To identify which of 11 crystals of space group P3m1 reaches a density of 7.04 g/cm³ within 0.10 g/cm³, the density is calculated candidate by candidate with MACE-MPA-0+D3(BJ) as implemented in MACE 0.3.16. The table below lists the known mean atomic mass of each candidate.

| candidate | mean atomic mass (u) |
|---|---|
| Sn2Se3S | 84.4 |
| MgZn5S6 | 45.3 |
| GaIn3S4 | 67.8 |
| In8Se7S | 94.0 |
| SiGe2SnO8 | 35.0 |
| AlInAs2 | 72.9 |
| Al5Ga3As8 | 59.0 |
| Mo4Se5S3 | 72.9 |
| La2YAlO6 | 49.0 |
| HgCdSe2 | 117.7 |
| CdHg2Se3 | 125.1 |

Among crystals of space group P3m1, a higher mean atomic mass has been found in earlier results to go mostly with a higher density, and the selection was guided accordingly.

Calculation of GaIn3S4 as the first candidate yields 4.36 g/cm³. The result lies below the target. Accordingly, HgCdSe2, whose mean atomic mass of 117.7 u is higher, is calculated next and gives 6.67 g/cm³. The value is too low, and CdHg2Se3, having a higher mean atomic mass of 125.1 u, is therefore examined. It gives 7.05 g/cm³. The target of 7.04 g/cm³ is reached within the tolerance, and the search was completed after three runs with this crystal.